# Finding the thickness of a film with (10-10) faces at which BeO (wurtzite) reaches the wanted ionisation energy

For BeO (wurtzite), I look for the thickness of a film with (10-10) faces at which the ionisation energy comes to 6.423 eV, within 0.020 eV, using PBE in GPAW. For the structures, I rely on relaxations done with PBEsol before the present calculations. The available runs cover 4.7, 9.3, 14 and 18.7 Å, with nothing in between.

The first run, at 18.7 Å, gives 6.845 eV. The first run was made at an extreme of the available settings, and the value obtained was too high. Only the settings on one side therefore remain, and 9.3 Å is taken next. It gives 6.822 eV. That is the right direction, but not yet far enough. At 4.7 Å, further on, I get 6.411 eV. This lies within the tolerance, so I stop the search.

You can find every run from above in this table, kept in the order in which I made them.

```
thickness (Å)  ionisation energy (eV)
18.7                            6.845
9.3                             6.822
4.7                             6.411
```